The task is to find, among 9 crystals that contain germanium, a crystal whose mean nearest-neighbour distance is 2.622 Å within 0.040 Å. I run PBE in Quantum ESPRESSO for one candidate after another. Below is the mean atomic mass of all candidates, known before the search.

| candidate | structure | mean atomic mass (u) |
|---|---|---|
| Ge3Se2S | Immm | 67.98 |
| W3Si5Ge | Cm | 84.95 |
| RbNaGeF6 | P3m1 | 32.79 |
| Si3GeO8 | P3 | 23.74 |
| BaHfGeCl | R3m | 105.98 |
| GeSnSe4 | I-4 | 84.54 |
| LaIrGe | I4_1md | 134.59 |
| HfGe5N8 | F-43m | 46.69 |
| Ca2InGe | Fmmm | 66.90 |

To pick candidates, I rely on what earlier results show for crystals that contain germanium: those with a higher mean atomic mass mostly have a larger mean nearest-neighbour distance.

1. Starting with HfGe5N8, I find 1.989 Å.
2. This is too low, so I take a crystal with a higher mean atomic mass next: W3Si5Ge, whose mean atomic mass is 84.95 u. It gives 2.618 Å.

With this result I have found the crystal I was looking for.